Which of 11 crystals of space group Fmmm has a volume per atom of 13.648 Å³, within 0.300 Å³? We calculate the volume per atom for one candidate at a time, with SevenNet-l3i5 in SevenNet 0.13.0. The mean atomic mass of every candidate is already known. The table lists it.

```
candidate     mean atomic mass (u)
Al3Mo2                          55
TiMnB                           38
TaW6                           183
Ti2VSi6                         35
VMo2Si6                         46
CoNiB                           43
Si6GeSnO16                      26
Ca2InGe                         67
TiMo6                           89
Sc2AlIn3N6                      45
Zr2Hf2Ni7Ge6                    82
```

The choice follows a trend from earlier results for crystals of space group Fmmm: a higher mean atomic mass mostly comes with a larger volume per atom. Candidate one is Sc2AlIn3N6. The calculation gives 11.919 Å³. We need a higher value, so we move to a higher mean atomic mass. Al3Mo2 has 55 u and gives 15.886 Å³. We draw a straight line through the last two points. It predicts the target near a mean atomic mass of 49 u. The closest remaining candidate is VMo2Si6 (46 u). Its result is 13.376 Å³. So this crystal is the one we want. The search ends.